Searching among crystals of two elements for a target maximum zone-centre phonon frequency without LO shift

I searched 16 crystals of two elements for one with a maximum zone-centre phonon frequency without LO shift of 215 cm⁻¹, allowing 6 cm⁻¹ either way. The maximum zone-centre phonon frequency without LO shift of each candidate came from a separate EAM calculation in LAMMPS.

The table below lists the mean nearest-neighbour distance for each candidate, as known from earlier calculations.

\begin{tabular}{lrr}
\hline
candidate & structure & mean nearest-neighbour distance (Å) \\
\hline
AlPt & P2\_13 & 2.561 \\
CoCu3 & C2/m & 2.532 \\
Ta3Pt & Pm-3n & 2.704 \\
Ag2W3 & Fmmm & 2.740 \\
NiPd & P4/mmm & 2.633 \\
PdPt5 & P-6m2 & 2.736 \\
Al2Ni & CdI2 type & 2.502 \\
Fe3Au & Cu3Au type & 2.635 \\
Au3Pd & I4/mmm & 2.850 \\
Cu3Pt2 & I4/mmm & 2.570 \\
Cu5Pt & P-3m1 & 2.552 \\
Co3Pd & P-6m2 & 2.517 \\
Ta2W & P-3m1 & 2.777 \\
Fe3Pd & P-3m1 & 2.587 \\
Au7Pt & Fm-3m & 2.870 \\
Mg3Ag13 & P4mm & 2.913 \\
\hline
\end{tabular}

For crystals of two elements, earlier results suggest a trend: the mean nearest-neighbour distance and the maximum zone-centre phonon frequency without LO shift tend to move in opposite directions, so those with a larger mean nearest-neighbour distance mostly have a lower maximum zone-centre phonon frequency without LO shift. This guides which one to pick.

Starting with Ta2W, the calculated maximum zone-centre phonon frequency without LO shift is 170 cm⁻¹. Too low, so the next choice is a crystal whose mean nearest-neighbour distance is smaller. That is Ta3Pt, at 2.704 Å, and it comes out at 213 cm⁻¹. This is close enough to the target of 215 cm⁻¹, so the search ends here, after two runs.